We want to find, among 13 crystals of space group P-3m1 that contain carbon, one with a bulk modulus of 71 GPa, give or take 9 GPa. Candidates are calculated one after another with PET-OMat-S in UPET 0.3.1. Earlier calculations provide the formation energy for every candidate, shown here.

```
candidate,formation energy (eV/atom)
Hf5TaSi2C4,-0.8585
Hf3Ti3Al2C4,-0.7958
ZrTa5C6,-0.7045
ZrTaAlC,-0.6119
MgSb2C2,0.6166
HfTa5C6,-0.7173
Hf2Ti4CN,-0.6983
Zr4Nb2C3N3,-1.2112
ZrTiC2,-0.8356
Cr4Sn2CN,-0.0796
TiTa5C6,-0.6990
Ti3Ta3Al2C4,-0.7445
Ge3C,0.5214
```

Earlier results for crystals of space group P-3m1 that contain carbon show that those with a higher formation energy mostly have a lower bulk modulus, which guides the choice.

Starting with Ti3Ta3Al2C4, the result is 177 GPa. Too high, then, so we look for a higher formation energy and pick Cr4Sn2CN (-0.0796 eV/atom). The result is 114 GPa. The linear estimate from the last two results is a formation energy of about 0.3742 eV/atom. The closest remaining candidate is Ge3C, at 0.5214 eV/atom, which gives 69 GPa. The result meets the target of 71 GPa, so this is the crystal we wanted.